Which of the sulfur-doped crystals has the wanted change in volume per atom

Which of 10 sulfur-doped crystals has a change in volume per atom of -0.97 %, within 0.20 %? The change in volume per atom is calculated for one candidate at a time. The calculations use PET-OMat-S in UPET.

We start from known values. Earlier calculations give the distance to the site's neighbours of all candidates, listed here.

| candidate | crystal structure | defect | mean distance to neighbours (Å) |
|---|---|---|---|
| InBAsP | P3m1 | S-doped, cell of 36 atoms | 2.50 |
| GaAlAs2 | Pmn2_1 | S-doped, cell of 32 atoms | 2.50 |
| Ge3N4 | P6_3/m | S-doped, cell of 28 atoms | 2.26 |
| MoN | P6_3mc | S-doped, cell of 32 atoms | 2.37 |
| Al4InSb5 | R3m | S-doped, cell of 30 atoms | 2.63 |
| GeSb2Te4 | R3m | S-doped, cell of 28 atoms | 2.70 |
| Al2Ga3InN6 | Cm | S-doped, cell of 36 atoms | 2.27 |
| Ca2TeSe | P4/mmm | S-doped, cell of 32 atoms | 3.02 |
| In2TeSe | R-3m | S-doped, cell of 28 atoms | 2.93 |
| Ba2In2O5 | Ima2 | S-doped, cell of 36 atoms | 2.45 |

Earlier results for sulfur-doped crystals show a trend. Those with a larger distance to the site's neighbours mostly have a smaller change in volume per atom. This guides the choice.

The first candidate is S-doped InBAsP. Its change in volume per atom comes out at 2.42 %. That is too high. So the next crystal should have a larger distance to the site's neighbours. The choice is S-doped In2TeSe, with a distance to the site's neighbours of 2.93 Å. It gives -0.90 %. This is the crystal we were looking for.